Target: a maximum atomic spin moment of 0.9 μB ± 0.1 μB, sought among 11 films that contain nickel. Each candidate is a separate PBE calculation in Quantum ESPRESSO.

Previous calculations supply the density of states near the Fermi level of each candidate, shown in the table that follows.

| candidate | crystal structure | film | DOS within 0.2 eV of the Fermi level (states/eV per atom) |
|---|---|---|---|
| Ni2Pd(101) | I4/mmm | 5.2 Å | 1.915 |
| Fe2NiPt(110) | Pmmm | 8.6 Å | 0.887 |
| VMnNi4Si2(110) | – | 8 Å, V at the surface | 0.998 |
| Fe3CoNi(0001) | – | 8 Å, Ni at the surface | 0.876 |
| CoNiPt2(110) | Pmmm | 4.4 Å | 1.550 |
| CoNiPd(100) | I4mm | 6.6 Å | 1.185 |
| CoNiRu(11-20) | P3m1 | 5.2 Å | 1.677 |
| NiPd(001) | Pmmn | 21.6 Å | 1.675 |
| NiRhIr(0001) | – | 13 Å, Rh at the surface | 1.458 |
| CoNi3Pt2(100) | – | 13 Å, Pt at the surface | 1.393 |
| MnFeNiPd(100) | Ama2 | 6.5 Å | 0.885 |

For films that contain nickel, earlier results link a higher density of states near the Fermi level to a smaller maximum atomic spin moment in most cases, so candidates were chosen with this in mind.

The search begins with Fe2NiPt(110), whose maximum atomic spin moment comes out at 3.0 μB.

Too high. Moving to a higher density of states near the Fermi level, the search takes CoNiRu(11-20), at 1.677 states/eV per atom, which returns 1.9 μB.

As the result exceeds the target, the next candidate has a higher density of states near the Fermi level. Ni2Pd(101) (1.915 states/eV per atom) yields 0.9 μB.

That matches 0.9 μB closely enough, so the search stops after three runs.